This section searches for the biaxial strain in the (0001) plane at which La2ZnP2Te (P-6m2) has a band gap of 1.159 eV, within 0.005 eV. The runs use PBE in CP2K 2026.2. At present, the runs are limited to -0.75, 0, +0.75 and +1.5 %.

The first run, at 0 %, gives 1.129 eV.

At this point the value is too low. To find out which way to go, a run at -0.75 % is added, and it gives 1.093 eV.

A straight line through the last two runs reaches the target at about +0.62 %. The nearest available setting is +0.75 %, which gives 1.161 eV.

That result is close enough to 1.159 eV, and the search stops after three runs.